Which share of Li replaced by Na sets the entropy at 298 K of Li2Te (antifluorite) to a given value

The aim is the share of Li replaced by Na at which Li2Te (antifluorite) has an entropy at 298 K of 39.5 J/(K·mol of atoms) (tolerance 0.6 J/(K·mol of atoms)). Runs were done with PBEsol in VASP. The setting can only take the values 0, 25, 62.5, 75 and 100 %.

A first run at 100 % yields 41.6 J/(K·mol of atoms).

Result of the first run is too high, and it was taken at the outermost setting. The search therefore continues on the only side left, with 75 %, giving 39.9 J/(K·mol of atoms).

That is close enough to 39.5 J/(K·mol of atoms) to be within the tolerance, so no further runs are needed.